We want to find the strain along [111] under uniaxial stress at which NaI (rock salt) has a minimum direct gap of 5.443 eV, within 0.009 eV. The runs are done with G0W0@LDA, using ABINIT. The geometry of each crystal comes from an earlier relaxation with PBEsol. We should keep in mind that runs can only be made at the following settings: -4.5, -3, -1.5 and 0 %.

A first run at 0 % yields 5.633 eV. With the first run at one end of the range and its value too high, there is only one direction left to search. −1.5 % comes next and yields 5.581 eV. A straight line through the last two runs reaches the target at about −5.5 %. The nearest available setting is −4.5 %, and it gives 5.446 eV. That lies within the tolerance of the target, so the search ends here.